This search looks among 11 crystals with the Heusler structure for one whose minimum optical phonon frequency equals 174 cm⁻¹, within 3 cm⁻¹. Candidates are calculated one after the other with PET-OMat-S in UPET 0.3.1.

The table below lists the bulk modulus of each candidate, taken from earlier calculations.

```
candidate  bulk modulus (GPa)
NbV2W                   196.0
Li2MnSn                  39.5
AlRu2Mo                 237.3
MnCo2Ge                 200.5
Li2NdSm                  26.1
MgScAg2                  72.8
CuAgPd2                 132.2
TaCo2Ag                 194.2
Al2NiAg                 127.7
AlNi2Mo                 191.4
MnNi2Sb                 130.1
```

Earlier results for crystals with the Heusler structure show that those with a higher bulk modulus mostly have a higher minimum optical phonon frequency. The next candidate is chosen with this in mind.

The search begins with NbV2W, which gives 158 cm⁻¹. To bring the value up, the next candidate should have a higher bulk modulus. The choice is AlRu2Mo, at 237.3 GPa, which gives 172 cm⁻¹. The search is complete after two runs, because this crystal matches the target within the tolerance.